We want the mean nearest-neighbour distance of ZrPtSi2 (Pmn2_1) to be 2.52 Å, give or take 0.01 Å. The setting we change is the biaxial strain in the (001) plane. Each run is a PBEsol calculation in VASP. Keep the available settings in mind. They are -3, -1.5, 0, +1.5 and +3 %, and nothing in between.

Our first setting is 0 %. It gives 2.57 Å. The last value was too high. Since stretching a crystal usually moves its atoms apart, the right move is toward -3 %. The result there is 2.52 Å. The search ends here, after two runs, since this result meets the target within the tolerance.